Calculations with CHGNet 0.3.0+D3(BJ), performed in the chgnet package, are used to find the pressure at which GaSb (zinc blende) has a density of 5.77 g/cm³, allowing a deviation of 0.01 g/cm³. Calculations are available only at the settings 0, 0.5, 1 and 2 GPa.

The search begins at 0 GPa, where the result is 5.62 g/cm³.

The value so far is too low. Since pressure raises the density, the next run used 0.5 GPa, which gave 5.69 g/cm³.

From the last two runs, a linear estimate puts the target at roughly 1.07 GPa. At 1 GPa, the nearest setting available, the result is 5.77 g/cm³.

This is close enough to the target of 5.77 g/cm³, and the search stops.